Calculations with PET-OMat-S in UPET 0.3.1 are used to determine the biaxial strain in the (001) plane at which Sc2FeBiO6 (Cm) has a strain normal to the plane of 1.247 %, within 0.100 %. Calculations are available only at -2, -1, +1 and +2 %, so the question can be answered only for these settings.

At +2 %, the initial calculation yields −1.201 %. It is known that a crystal that is stretched in a plane usually gets thinner across it. With the current value too low, the search therefore continues at −1 %, where the result is 0.692 %. According to a linear estimate from the last two runs, the target lies at about −1.9 %. A run at the nearest available setting, −2 %, gives 1.262 %. This lies within the tolerance, and the search ends.